At which biaxial strain in the (001) plane does the density of ZnCu2GeSe4 (I-42m) reach 5.23 g/cm³, within 0.01 g/cm³? MACE-MPA-0 calculations in MACE are used to find out. Runs are available only at 0, +1, +2 and +3 %.

Run 1 at 0 %: 5.34 g/cm³. The result so far is too high. Since stretching a crystal usually lowers its density, the next run uses +2 %, which gives 5.26 g/cm³. The last two results, joined by a straight line, point to about +2.7 %. We run the nearest available setting, +3 %, and obtain 5.23 g/cm³. The search is complete after three runs, since this value is within the tolerance.